# Search among crystals of space group Pm that contain sulfur for a target Debye temperature

Which of 11 crystals of space group Pm that contain sulfur has a Debye temperature of 316.47 K, within 10.00 K? Debye temperature is calculated for one candidate at a time with MACE-MPA-0 in MACE 0.3.16.

For each candidate, the mean nearest-neighbour distance from earlier calculations is listed below.

```
candidate      mean nearest-neighbour distance (Å)
MgCdHg2Te3S                                  2.711
Zn2Cd2Se3S                                   2.485
Mn2Cu4SiGeS8                                 2.261
In4Te2SeS                                    2.725
NaLiMn2S4                                    2.294
ZrSi4Sn3S2O14                                1.747
ReMo3Sb2S4                                   2.464
Zn6TeSe3S2                                   2.429
ReMoSbS2                                     2.456
Mg8Te3Se2S3                                  2.579
Ca4SeS3O12                                   1.753
```

In earlier results for crystals of space group Pm that contain sulfur, mean nearest-neighbour distance and Debye temperature mostly move in opposite directions: a larger mean nearest-neighbour distance means a lower Debye temperature. This informs which candidate is tried.

1. Candidate 1: Mg8Te3Se2S3, result 257.39 K.
2. Too low. Next candidate with a smaller mean nearest-neighbour distance: Zn6TeSe3S2 (2.429 Å), result 263.95 K.
3. The value is too low. NaLiMn2S4, whose mean nearest-neighbour distance is smaller at 2.294 Å, is calculated next and gives 192.37 K.
4. The result for NaLiMn2S4 moved away from the target, contrary to the rule of thumb. Mean nearest-neighbour distance is therefore not the only factor. Since the value is below the target, Ca4SeS3O12 is chosen for its smaller mean nearest-neighbour distance (1.753 Å). Result: 409.34 K.
5. This is too high, so a crystal with a larger mean nearest-neighbour distance is next: Mn2Cu4SiGeS8, with 2.261 Å. It gives 316.73 K.

This crystal is the one that was looked for.